Which of the sheets that contain platinum has the ionisation energy I was after

The question is which of 13 sheets that contain platinum has an ionisation energy of 5.345 eV, within 0.040 eV. I calculated the ionisation energy one candidate at a time with PBE+D3(BJ) in the unnamed code.

I collected the mean nearest-neighbour distance of the candidates from earlier calculations in this table:

| candidate | form | mean nearest-neighbour distance (Å) |
|---|---|---|
| Hf4PtSe2S8 | single layer | 2.52 |
| PdPtCl4 | 2 layers | 2.31 |
| PtSnS4 | 2 layers | 2.43 |
| HfPt2Se6 | single layer | 2.54 |
| PtSnSe4 | 3 layers | 2.56 |
| PtSe2 | single layer | 2.52 |
| PtSnSe2S2 | 2 layers | 2.48 |
| PtSn2Se2S4 | 2 layers | 2.49 |
| Pt3Se4S2 | single layer | 2.45 |
| ZrPtSe4 | single layer | 2.58 |
| TiPtSnSe6 | 3 layers | 2.55 |
| PtS2 | 3 layers | 2.39 |
| HfPt2S6 | 2 layers | 2.41 |

In earlier results for sheets that contain platinum, the ones with a larger mean nearest-neighbour distance mostly had a lower ionisation energy, which is what I used here.

I began with HfPt2S6. Its ionisation energy comes out at 5.828 eV. Since the value is too high, the next choice is Hf4PtSe2S8, whose mean nearest-neighbour distance is larger at 2.52 Å. The result is 5.822 eV. This is too high, so a crystal with a larger mean nearest-neighbour distance is next: ZrPtSe4, with 2.58 Å. It gives 4.982 eV. The straight line through the last two points hits the target around a mean nearest-neighbour distance of 2.55 Å. TiPtSnSe6 is closest among the rest, with 2.55 Å, and gives 5.371 eV. So this is the crystal I was looking for.